Which of 10 crystals that contain aluminium has a volume per atom of 10.08 Å³ within 0.50 Å³ is determined by PBEsol calculations in Quantum ESPRESSO 7.5, one candidate at a time. The candidates, with their known mean atomic mass:

```
candidate    structure  mean atomic mass (u)
Sc2Al3GaN6          Cm                    27
Al6CuPt2         P-3m1                    68
ScAlN2            Imma                    25
Sc2AlGaS5O          Cm                    36
Sc3Al3Ga2N8         Pm                    29
Al4GaInP6         P3m1                    40
NbMn2Al        Heusler                    57
AlGaInAs3         P3m1                    73
ScAlN2           P-6m2                    25
TiAlNiRu          P4mm                    59
```

For crystals that contain aluminium, earlier results show mean atomic masses and volumes per atom rising together in most cases, and the choice of candidates follows this. The first candidate is Al4GaInP6, with a volume per atom of 21.13 Å³. The result is too high. Next is ScAlN2 (Imma), whose mean atomic mass is lower (25 u), giving 9.83 Å³. The result is within tolerance, and the search ends with this crystal after two runs.